The density of ZnS (P6_3mc) depends on the strain along [0001] under uniaxial stress. Using SevenNet-0 in SevenNet, we search for the setting that brings it to 4.040 g/cm³, within 0.005 g/cm³. The setup permits calculations at -2.4, -1.2, 0, +1.2 and +2.4 %, and no other values can be chosen.

The run at 0 % serves as a starting point and gives 3.995 g/cm³. It is known that stretching a crystal usually lowers its density. With the present value too low, the search therefore continues with -1.2 %, and the result is 4.019 g/cm³. A straight line through the last two runs reaches the target at about -2.2 %. The nearest available setting is -2.4 %, which gives 4.043 g/cm³. This agrees with the target of 4.040 g/cm³ within the tolerance, which concludes the search after three runs.